At what biaxial strain in the (001) plane does the strain normal to the plane of InAs (zinc blende) reach -1.18 %, to within 0.20 %? This is answered with a series of PBE calculations in VASP. The permitted settings are fixed at -2, -1, +1 and +2 %, and no other values can be requested.

The search begins with a run at -1 %. The result is 1.07 %.

Because a crystal that is stretched in a plane usually gets thinner across it and the current value is too high, the workflow selects +2 % as the next setting. It returns -2.18 %.

A straight line through the last two runs reaches the target at about +1.1 %. The nearest available setting is +1 %, which gives -1.11 %.

The result is close enough to -1.18 %, and the search stops here after three runs.

All runs from this workflow are summarised in the following table, in order of execution.

| strain (%) | normal strain (%) |
|---|---|
| -1 | 1.07 |
| 2 | -2.18 |
| 1 | -1.11 |